### Finding a crystal with a chosen effective hole mass among crystals that contain gallium

This section searches 9 crystals that contain gallium for an effective hole mass of 0.17 mₑ within 0.01 mₑ. Each candidate is calculated in turn with PBEsol in the unnamed plane-wave code.

The table below collects the band gap of every candidate from earlier calculations.

```
candidate	structure	band gap (eV)
AlGa3InN5	R3m	0.77
GaCuSiSe4	I-4	1.42
Ga3AlN4	P3m1	2.28
Sc3AlGaN5	Cm	0.59
AlGa4SbAs3P	Cm	0.48
Al5GaP6	Cm	1.45
CaGaAsO	P6_3mc	1.62
ScGa2B3N6	Cm	2.43
Al3Ga2InSb6	Pm	0.47
```

Among crystals that contain gallium, a larger band gap mostly goes with a larger effective hole mass, according to earlier results. The search uses this to pick the next candidate.

The first candidate is Al3Ga2InSb6, and its effective hole mass comes out as 0.10 mₑ.

Since the result is too low, the next candidate has a larger band gap. We choose Sc3AlGaN5 (0.59 eV) and obtain 0.46 mₑ.

A straight line through the last two results puts the target at a band gap of about 0.49 eV. Of the remaining candidates, AlGa4SbAs3P comes closest, with 0.48 eV, and gives 0.27 mₑ.

None of the untried candidates has a band gap between 0.47 eV and 0.48 eV, the range in which the results so far and the search rule place the wanted crystal. The search therefore ends after three runs without finding it. The closest value belongs to Al3Ga2InSb6, at 0.10 mₑ.